**Screening crystals that contain aluminium for a target band gap**

Which of 12 crystals that contain aluminium has a band gap of 1.66 eV, within 0.09 eV? I calculate the band gap candidate by candidate with PBE in Quantum ESPRESSO 7.5. Known beforehand is the mean atomic mass of each candidate, as listed here:

| candidate | mean atomic mass (u) |
|---|---|
| Al2GaBBi4 (P3m1) | 121.3 |
| AlGa2P3 (C222) | 43.2 |
| AlCoNi (Cm) | 48.2 |
| KAlF4 (I-4m2) | 23.7 |
| Al2GaP3 (Imm2) | 36.1 |
| TiNbAlMo (F-43m) | 65.9 |
| Al3Sn (Cmmm) | 49.9 |
| Al2Ga3InN6 (C2/m) | 38.5 |
| AlGaCu2O4 (P-6m2) | 36.0 |
| AlGa3Sb2P2 (Amm2) | 67.7 |
| AlBiAsP (P3m1) | 85.5 |
| Al5InN6 (R32) | 27.8 |

For crystals that contain aluminium, earlier results show the mean atomic mass and the band gap mostly moving in opposite directions: a higher mean atomic mass, a smaller band gap. I choose the candidates with this in mind.

I begin with AlGa3Sb2P2 and obtain a band gap of 0.15 eV. The value is below the target. I move to AlGa2P3, whose mean atomic mass is lower (43.2 u), and obtain 1.64 eV. The result is close enough to 1.66 eV, so this crystal is my answer.